**Screening crystals that contain cadmium for a wanted elastic constant C11**

Goal: find, among 12 crystals that contain cadmium, a crystal whose elastic constant C11 is 168.45 GPa give or take 2.00 GPa. Method: r2SCAN, code: GPAW 26.7.0, one crystal per run. Earlier calculations give the volume per atom for each candidate, as listed below.

\begin{tabular}{lr}
\hline
candidate & volume per atom (Å³) \\
\hline
In2CdSnP4 (I-42m) & 25.542 \\
BaCd2As2 (P-3m1) & 27.756 \\
ZnCd2Te2Se (P3m1) & 30.618 \\
CsCdBr3 (cubic perovskite) & 34.045 \\
CdSnSb2 (I-42d) & 34.815 \\
ZnCdSe2 (R3m) & 25.575 \\
CdTe (zinc blende) & 34.952 \\
HgCdTe2 (P3m1) & 35.292 \\
AlCd2AgTe4 (I-42m) & 32.762 \\
CdTe (P6\_422) & 31.193 \\
ZnCdTe2 (P3m1) & 31.629 \\
HfCd2 (cubic Laves) & 20.594 \\
\hline
\end{tabular}

Among crystals that contain cadmium, a larger volume per atom mostly goes with a lower elastic constant C11, according to earlier results. This tells us where to look first.

1. The first candidate is CdTe (zinc blende). Its elastic constant C11 comes out as 52.45 GPa.
2. Too low. The next candidate is HfCd2, with a smaller volume per atom of 20.594 Å³, and it gives 168.97 GPa.

The result lies within the tolerance, so this crystal is the one we wanted.